Using PBEsol in VASP, I searched for the share of Al replaced by Ga at which Al2Au (antifluorite) has a density of 9.5 g/cm³, within 0.1 g/cm³. The available runs are at 0, 37.5, 50, 75 and 100 %, and computing at any other setting was not possible.

First try: 100 %, which gives 9.9 g/cm³.

With the first run at the end of the range already too high, the search could only move one way. Running 75 % gave 9.5 g/cm³. With that, the target is met within tolerance and no further runs are needed.